Our question is this: which strain along [111] under uniaxial stress brings the density of C (diamond) to 3.45 g/cm³, to within 0.01 g/cm³? To find out, we run calculations with rev-vdW-DF2 in CP2K 2026.2. One practical point before we go on: calculations can be done only at -2.4, -1.2, 0, +1.2 and +2.4 %.

The first run, at 0 %, gives 3.49 g/cm³. Our result is too high, so we need to move the setting. We know that stretching a crystal usually lowers its density. That points us to +2.4 %, which gives 3.41 g/cm³.

If we draw a straight line through the last two results, it hits the target at about +1.2 %. We run the nearest available setting, +1.2 %, and get 3.45 g/cm³. We have hit the target of 3.45 g/cm³ closely enough, so no more runs are needed. In total the search took three runs.